Picking from crystals of space group P2 by formation energy

I look for a formation energy of −0.60 eV/atom, within 0.10 eV/atom, among 14 crystals of space group P2. The calculations are done with PBEsol in Quantum ESPRESSO, one crystal at a time.

The table below lists the mean nearest-neighbour distance of every candidate, taken from earlier calculations.

| candidate | mean nearest-neighbour distance (Å) |
|---|---|
| Zr2TiSi3O12 | 1.690 |
| TiVWSi6 | 2.494 |
| Hf2TiTaO8 | 1.970 |
| Zr2Hf2CN2 | 2.226 |
| Si3GeO8 | 1.773 |
| AlGa2InP2N2 | 2.100 |
| TaNbTe4Se4 | 2.700 |
| ZnCdWMoO8 | 1.882 |
| NbIn2SbO8 | 1.974 |
| ZrTaMoSi6 | 2.554 |
| ZnCdMo2O8 | 1.868 |
| Hf2TiVO8 | 1.905 |
| WMoSi4 | 2.554 |
| Cu4SeSO2 | 2.038 |

Earlier results for crystals of space group P2 show that those with a larger mean nearest-neighbour distance mostly have a higher formation energy. I use this to guide my choice.

The first candidate is NbIn2SbO8. It gives −1.95 eV/atom.

Since the value lies below the target, I choose a crystal with a larger mean nearest-neighbour distance. This is TiVWSi6 (2.494 Å), which gives −0.57 eV/atom.

This is close enough to the target of −0.60 eV/atom, so I stop here with this crystal after two runs.